Search over strain along [100] under uniaxial stress for a target band gap in SiS2 (I-42d)

This entry records the search for the strain along [100] under uniaxial stress at which the band gap of SiS2 (I-42d) reaches 2.985 eV, within 0.010 eV. Each run is a PBE calculation performed in SIESTA 5.4.2. Calculations are available only at the following settings: -4.5, -3, -1.5 and 0 %.

At 0 %, the initial calculation yields 3.059 eV.

At the extreme setting used first, the value was too high. This leaves only the settings on one side to be tried. The run at -3 % gives 2.914 eV.

A linear estimate based on the last two results places the target near -1.5 %. The closest setting that can be used is -1.5 %, and it yields 2.987 eV.

With this result inside the tolerance, the search is complete after three runs.